Using PBEsol in Quantum ESPRESSO, we searched for the biaxial strain in the (001) plane that brings the elastic constant C33 of Cd2SeS (P-4m2) to 73 GPa, with a tolerance of 1 GPa. The set of settings we were able to run comprises -2.4, -1.6, -0.8 and 0 % and nothing else.

The first run, at 0 %, gave 68 GPa.

Since the first result was too low and had come from a setting at the edge of the range, every remaining candidate lay on a single side of it. The search moved to -0.8 %, and this run gave 73 GPa. That is close enough to the target of 73 GPa, and no further runs were needed.